# Search for a target formation energy among crystals of space group R-3m that contain tin

The search seeks, among 14 crystals of space group R-3m that contain tin, one with a formation energy of -0.46 eV/atom to within 0.09 eV/atom, calculating each candidate in turn with r2SCAN in GPAW 26.7.0. The mean atomic mass of each candidate is already known:

```
candidate  mean atomic mass (u)
SnCO4                     32.45
ZnSnTe2                  109.82
TiSn3S8                   55.04
TiSn3Te8                 118.73
SnSiO4                    35.13
Cs4Au7Sn2                165.22
AgSn2As2                  99.03
HfSn3S8                   65.92
ZnSnSe2                   85.51
TiSn3Se8                  86.31
NaSn2As2                  82.05
SnP3                      52.91
HfSnO4                    60.20
Cu2AgSn                   88.42
```

Among crystals of space group R-3m that contain tin, a higher mean atomic mass has mostly gone with a higher formation energy in earlier results. The choice of candidates follows this rule.

1. For HfSnO4, the first candidate, the formation energy comes out as -2.65 eV/atom.
2. To raise the result, Cs4Au7Sn2, with a higher mean atomic mass of 165.22 u, is calculated next: -0.43 eV/atom.

This meets the target of -0.46 eV/atom within the tolerance, so the crystal is the one looked for.